Choosing the biaxial strain in the (0001) plane to tune the in-plane stress of LiAlO2 (R-3m)

We searched for the biaxial strain in the (0001) plane that brings the in-plane stress of LiAlO2 (R-3m) to -13.210 GPa within 1.000 GPa, using PET-MAD-S 1.6 in UPET. Runs are available only at -2.4, -1.2, +1.2 and +2.4 %.

At +1.2 %, the starting value is 5.772 GPa. The value so far is too high. Since more stretching needs more tensile stress, the next setting is -1.2 %, which gives -6.395 GPa. A linear estimate from the last two runs puts the target at about -2.5 %, so we run the closest setting, -2.4 %, and get -13.485 GPa. That matches -13.210 GPa within tolerance, so the search stops here, after three runs.